This search uses PET-MAD-S 1.6+D3(BJ) in UPET to find out at which strain along [11-20] under uniaxial stress the volume per atom of Tl2O (R-3m) comes to 22.907 Å³, within 0.010 Å³. Runs can be done only at -0.75, 0, +0.75 and +1.5 %, and at no other settings.

We start at 0 %, which gives 22.971 Å³.

The current value is too high. It is known that stretching a crystal usually gives it more volume, so -0.75 % is the sensible next setting. It gives 22.907 Å³.

Close enough to 22.907 Å³, so no further runs are needed.